## Target transverse strain of NaMg4Sc (F-43m): search over the strain along [111] under uniaxial stress

We search for the strain along [111] under uniaxial stress that gives NaMg4Sc (F-43m) a transverse strain of 0.20 % within 0.04 %. The transverse strain is calculated with PBEsol in VASP 6.6.1. Only the settings -2.4, -1.2, +1.2 and +2.4 % are available for calculation.

Run 1 is at +2.4 % and gives -0.34 %. The last result was too low. The relevant physical fact is that a crystal that is stretched in one direction usually shrinks across it. Accordingly, -1.2 % was chosen next. This run gave 0.20 %. This result matches the target of 0.20 % within the tolerance. The search ends here, after two runs.